For BiSbTe2Se (single layer), the question is which strain along the line at right angles to a shortest lattice vector under uniaxial stress brings the film height to 7.17 Å, within 0.01 Å. Runs with PBE in GPAW settle it. Calculations are available only at the following settings: 0, +0.8, +1.6 and +3.2 %.

Starting at 0 %, we find 7.19 Å. The first run used a setting at one end of the available range, and its value came out too high. Only the settings on one side of it therefore remain, and the next is +1.6 %, which gives 7.14 Å.

The last two runs, joined by a straight line, point to roughly +0.64 %. At +0.8 %, the nearest available setting, the result is 7.17 Å. With this result inside the tolerance, the search is complete. It took three runs.